The band gap of AgBr (rock salt) as a function of share of Ag replaced by Li

For AgBr (rock salt), we seek the share of Ag replaced by Li giving a band gap of 0.959 eV, with a tolerance of 0.200 eV, from PBEsol calculations carried out in VASP 6.6.1. Calculations are available only at 0, 25, 75 and 100 %.

The first run, at 0 %, gives 0.498 eV. At the extreme setting the first result was too low, which leaves settings on one side only. The next run, at 75 %, gave 1.019 eV.

With this, the search for 0.959 eV is complete after two runs. An interpolation between the runs puts the setting for exactly 0.959 eV at about 66.4 %.